Using PBEsol in Quantum ESPRESSO, we search for the strain along [0001] under uniaxial stress at which the minimum direct gap of GaInN2 (R3m) equals 0.166 eV within 0.005 eV. Calculations can be run at -1, -0.5, 0, +0.5 and +1 % and at no other settings.

At 0 %, the first run gives 0.224 eV.

The value is too high. With one run the direction is unknown, so we try −1 %, which gives 0.273 eV.

The last two runs, joined by a straight line, point to about +1.18 %. The nearest setting available is +1 %, which gives 0.167 eV.

That lies within tolerance of the target of 0.166 eV. The search ends after three runs.